Finding the right biaxial strain in the (0001) plane for the maximum zone-centre phonon frequency without LO shift of TiSiC2 (R3m)

The maximum zone-centre phonon frequency without LO shift of TiSiC2 (R3m) should come to 760.20 cm⁻¹, within 1.00 cm⁻¹. The question is which biaxial strain in the (0001) plane achieves this, and PBEsol calculations in GPAW 26.7.0 settle it. The calculations could be run only at -1, 0, +1 and +2 %.

The search begins at +2 %, which gives 738.95 cm⁻¹. Starting at one end of the range gave a value below the target. The search can now only go in one direction. It continues with 0 %. The result there is 752.55 cm⁻¹.

Drawing a straight line through the last two results points to about -1.1 %. The closest setting we can use is -1 %. It gives 760.45 cm⁻¹. This meets the target closely enough, and the search ends.